I now ask what thickness of a hydrogen-capped film with (111) faces brings the minimum direct gap of Si (diamond) to 2.400 eV, allowing a tolerance of 0.020 eV. To find out, I carried out a series of HSE06 calculations in Quantum ESPRESSO. Before these calculations, I relaxed the structures with a different method, PBE. Calculations are available only at the following settings: 6.3, 9.5, 12.6 and 15.8 Å.

The run at 15.8 Å, with which I began, gives 2.329 eV.

I began at one end of the range of settings, and the result there was too low. All remaining candidates lie on the opposite side, so the second run uses 12.6 Å. It gives 2.390 eV.

With this result inside the tolerance, no further runs are needed. The search took two runs.